The search covers 11 crystals that contain lanthanum, looking for one with an elastic constant C33 of 93.8 GPa, within 10.0 GPa. Each candidate is calculated separately with SevenNet-l3i5 in SevenNet. The table shows the formation energy for every candidate, taken from earlier calculations.

```
candidate	structure	formation energy (eV/atom)
Ca3La3Pb2	R-3m	-0.39
LaCo2C2	I4/mmm	-0.22
Ca2LaRuO6	R-3	-2.37
LaScTaNbO8	I-4	-3.06
RbLaHf2O6	P4/mmm	-3.27
La2AlRuO6	R-3	-2.68
RbLaSn2S6	P4/mmm	-0.87
KLaZr2O6	P4/mmm	-3.13
NaLaZr2O6	P4/mmm	-3.09
La3TiAl2O9	P4/mmm	-3.26
La3Pd2	R-3	-0.67
```

Within crystals that contain lanthanum, earlier results link a higher formation energy to a lower elastic constant C33 in most cases. That link steers the choice.

Calculated first, LaScTaNbO8 yields an elastic constant C33 of 174.3 GPa. The result is too high. Aiming lower, we pick a candidate with a higher formation energy, namely Ca2LaRuO6 with -2.37 eV/atom, and obtain 166.6 GPa. That is too high, so the next candidate should have a higher formation energy: RbLaSn2S6, at -0.87 eV/atom. It gives 119.7 GPa. The result lies above the target. We move to a crystal with a higher formation energy, La3Pd2 (-0.67 eV/atom), and get 45.0 GPa. Across four runs, the results and the guiding rule narrowed the likely formation energy of the wanted crystal to between -0.87 eV/atom and -0.67 eV/atom. Yet the list of untried candidates holds none in that range. The search therefore closes with RbLaSn2S6 as the closest result, at 119.7 GPa.